Among 11 crystals of space group I4/mmm, one with a density of 6.731 g/cm³ is sought. The tolerance is 0.300 g/cm³. Candidates are calculated one after another with PET-OMAD-S in UPET.

For every candidate, the mean atomic mass is already known. It is given in the table below.

| candidate | mean atomic mass (u) |
|---|---|
| NbNi3 | 67 |
| YNi2Si2 | 52 |
| Ti2Nb2C3N | 41 |
| Ta2NbCo12W | 84 |
| V2Sn | 74 |
| Hf6TaWC8 | 96 |
| Ba3Mo2O7 | 60 |
| LaNi2Ge2 | 80 |
| Al2Cu | 39 |
| PtGe2 | 113 |
| Hf2Cd | 156 |

The choice of candidates is guided by earlier results. For crystals of space group I4/mmm, those with a higher mean atomic mass mostly have a higher density.

Al2Cu is calculated first. It gives 4.604 g/cm³. This result is too low. A crystal with a higher mean atomic mass is therefore next. This is Ba3Mo2O7, with a mean atomic mass of 60 u. It gives 6.921 g/cm³. This value is close enough to the target. No further crystal is checked.